The task is to pick out, from 12 germanium-doped crystals, one with a substitution energy of 12.2 eV within 0.1 eV. The candidates are calculated singly with r2SCAN in VASP.

From previous calculations we know the change in volume per atom for every candidate. Here they are:

| candidate | crystal structure | defect | change in volume (%) |
|---|---|---|---|
| Hf2SiAs3 | P-4m2 | Ge-doped, cell of 24 atoms | -0.27 |
| InSnO4 | I-4m2 | Ge-doped, cell of 30 atoms | -2.47 |
| Be2AlGaIr4 | R-3m | Ge-doped, cell of 32 atoms | 0.21 |
| GaTlTe2 | I4/mcm | Ge-doped, cell of 32 atoms | 0.06 |
| Hf3Si3N8 | C2 | Ge-doped, cell of 28 atoms | 1.27 |
| AlN | rock salt | Ge-doped, cell of 54 atoms | 4.47 |
| Cu2ZnSnSe4 | I-4 | Ge-doped, cell of 32 atoms | -1.43 |
| SiB3 | Imma | Ge-doped, cell of 32 atoms | 3.36 |
| NiPt4Mo2Si5 | Pm | Ge-doped, cell of 24 atoms | 0.59 |
| AlInAs2 | P-4m2 | Ge-doped, cell of 32 atoms | 1.00 |
| Ag3AsS4 | P-43m | Ge-doped, cell of 32 atoms | -0.41 |
| GaIn3As4 | Amm2 | Ge-doped, cell of 32 atoms | 0.08 |

Earlier results for germanium-doped crystals show that those with a larger change in volume per atom mostly have a higher substitution energy. We use this to guide the choice.

Starting with Ge-doped SiB3, we get a substitution energy of 3.3 eV.

That is too low, so we moved to a crystal with a larger change in volume per atom: Ge-doped AlN, at 4.47 %. It gives 12.2 eV.

So this is the crystal we were looking for, and the search ends after two runs.